Finding the share of Pt replaced by Pd that gives Pt3SeS5 (single layer) the wanted band gap

Using PBEsol in VASP 6.6.1, we look for the share of Pt replaced by Pd at which Pt3SeS5 (single layer) reaches a band gap of 1.17 eV, allowing 0.03 eV either way. Only a fixed set of settings is available for runs, namely 0, 33.3, 66.7 and 100 %.

Starting at 0 %, we get 1.71 eV. With the first run at one end of the range and its value too high, the remaining choices all lie on one side. Running 33.3 % gives 1.40 eV. The last two runs, joined by a straight line, point to about 58 %. So we take 66.7 %, the closest available setting, which gives 1.28 eV. Drawing a straight line through the last two results puts the target near 97 %. We run the closest setting, 100 %, and get 1.16 eV. This is close enough to the target of 1.17 eV, which ends the search after four runs.